This part of the data set asks at which biaxial strain in the (001) plane the volume per atom of NiSe (rock salt) reaches 14.90 Å³, within 0.02 Å³. The answer comes from calculations with PET-OMAD-S in UPET. Within this data set, results can only be looked up at 0, +0.5, +1 and +1.5 %.

The first run, at 0 %, gives 14.68 Å³. The value so far is too low. Since stretching a crystal usually gives it more volume, the next run uses +1 %, which gives 14.90 Å³. This is within the tolerance, so the search ends at +1 % with 14.90 Å³, after two runs in total.